Task: find the strain along the line at right angles to a shortest lattice vector under uniaxial stress that brings the electron affinity of WMoS4 (single layer) to 4.063 eV (tolerance 0.009 eV). Method: PBE, program: GPAW. The geometries come from an earlier relaxation with PBEsol. The set of settings for which results can be obtained is limited to 0, +1, +2 and +3 %.

First run: +2 %, result 4.126 eV.

Too high, direction unknown. Second run at 0 %: 4.013 eV.

A straight line through the last two runs reaches the target at about +0.9 %. The nearest available setting is +1 %, which gives 4.066 eV.

The tolerance is met, so no further run is needed.